Setting the in-plane stress of Al3In3Co2Au2 (Pm) by means of biaxial strain in the (001) plane

The task is to find the biaxial strain in the (001) plane at which the in-plane stress of Al3In3Co2Au2 (Pm) reaches 1.643 GPa, within 0.300 GPa. Calculations with PBE in Quantum ESPRESSO answer this. Calculations are available only at -2.4, -1.2, +1.2 and +2.4 %.

Run 1 is at +2.4 % and gives 3.474 GPa.
A result that is too high calls for a change of setting. The change is chosen because more stretching needs more tensile stress. +1.2 % is taken next. It yields 1.796 GPa.
This is within the tolerance. The search ends here.